## Exercise: tuning the minimum direct gap of Si6SnC7 (R3m) through the biaxial strain in the (0001) plane

The task is to find the biaxial strain in the (0001) plane that brings the minimum direct gap of Si6SnC7 (R3m) to 2.452 eV, within 0.020 eV. Each run is a calculation with r2SCAN in VASP 6.6.1. The allowed settings are -2, -1, 0, +1 and +2 %, and no others.

A first calculation at 0 % yields 2.700 eV.

We are above the target. To find the direction, we make a second run at +1 %. It yields 2.762 eV.

Going that way made things worse. So we go the other way, to -1 %, and obtain 2.622 eV.

We are closer, but still short of the target. We push on to -2 % and get 2.454 eV.

The tolerance is met. The search took four runs.

The next table summarizes the runs described so far. They are listed in the order in which they were carried out.

```
strain (%)  minimum direct gap (eV)
0                             2.700
1                             2.762
-1                            2.622
-2                            2.454
```